Matching a desired band gap within crystals that contain aluminium

Among 11 crystals that contain aluminium, we seek one with a band gap of 0.5 eV to within 0.1 eV, calculating the band gap with PBEsol in PySCF 2.15.1 for one candidate at a time. The crystal structures had previously been relaxed with HSE06.

The mean atomic mass, already known for every candidate, is listed below.

| candidate | structure | mean atomic mass (u) |
|---|---|---|
| AlAuS2 | P3m1 | 72.0 |
| BaAlGaO4 | P6_3 | 42.6 |
| AlAgS2 | P3m1 | 49.7 |
| AlGaAsP | Pmm2 | 50.7 |
| YAlIn2N4 | Cmmm | 50.2 |
| AlGa2Ag3S6 | P31m | 56.9 |
| BaAl2O4 | P6_322 | 36.5 |
| Al2GaAg3S6 | P31m | 53.3 |
| LaLuAl2O6 | P4/mmm | 46.4 |
| ScAlIn2N4 | Cmmm | 44.7 |
| AlGaIn2N4 | Cmmm | 47.8 |

The choice of candidates is guided by the observation, from earlier results for crystals that contain aluminium, that a higher mean atomic mass tends to coincide with a smaller band gap.

The search starts with AlGaIn2N4, yielding 0.7 eV.

With the value too high, a higher mean atomic mass is sought, and YAlIn2N4 (50.2 u) is selected. It returns 0.4 eV.

This crystal therefore meets the criterion of 0.5 eV, and the search concludes after two runs.